Finding the biaxial strain in the (0001) plane that gives AcN (wurtzite) a chosen maximum zone-centre phonon frequency without LO shift

For AcN (wurtzite), which biaxial strain in the (0001) plane gives a maximum zone-centre phonon frequency without LO shift of 388 cm⁻¹, within 2 cm⁻¹? We answer this with calculations in UPET, using PET-OMat-S. The choice of settings is limited to -0.75, 0, +0.75 and +1.5 %, and no further values can be calculated.

Starting at 0 %, we obtain 399 cm⁻¹.
The result exceeds the target, but it does not tell us which way to go. A second run at +0.75 % gives 387 cm⁻¹.
The value lies inside the tolerance, so the search finishes with two runs.
To reach 388 cm⁻¹ exactly, interpolation between the runs suggests a setting of about +0.688 %.